Our goal is a Debye temperature of 216 K, within 10 K, and the candidates are 13 crystals that contain manganese. Each is calculated separately with PET-OMat-S using UPET 0.3.1.

From earlier calculations, we know the mean nearest-neighbour distance of each candidate. The values are collected in the table below.

<table>
<tr><th>candidate</th><th>structure</th><th>mean nearest-neighbour distance (Å)</th></tr>
<tr><td>MnSnO4</td><td>Cmmm</td><td>1.96</td></tr>
<tr><td>Mn3Co2NiGe6</td><td>Cmmm</td><td>2.46</td></tr>
<tr><td>MnFe2Co</td><td>R-3m</td><td>2.45</td></tr>
<tr><td>MnFeNi4Pt2</td><td>Pmm2</td><td>2.54</td></tr>
<tr><td>ZrMn6Al3As3</td><td>P-6m2</td><td>2.56</td></tr>
<tr><td>MnRhB2P2</td><td>Pm</td><td>2.09</td></tr>
<tr><td>MnFe3</td><td>Pmm2</td><td>2.41</td></tr>
<tr><td>MnFe2Co</td><td>P4mm</td><td>2.45</td></tr>
<tr><td>Mn4N</td><td>Pm-3m</td><td>2.03</td></tr>
<tr><td>MnAuSi</td><td>half-Heusler</td><td>2.60</td></tr>
<tr><td>LiMnAs</td><td>P4/nmm</td><td>2.51</td></tr>
<tr><td>MnCo2Pd2</td><td>R3m</td><td>2.54</td></tr>
<tr><td>MnNi2Cu2</td><td>I4/mmm</td><td>2.50</td></tr>
</table>

Earlier results for crystals that contain manganese show that those with a larger mean nearest-neighbour distance mostly have a lower Debye temperature. This trend guides the choice of which candidate to try next.

Taking LiMnAs first, we obtain 356 K.

Because the last value is too high, the next candidate should have a larger mean nearest-neighbour distance. MnAuSi, at 2.60 Å, is chosen and yields 214 K.

Because this result meets the target of 216 K within the tolerance, this crystal is the one the search was after.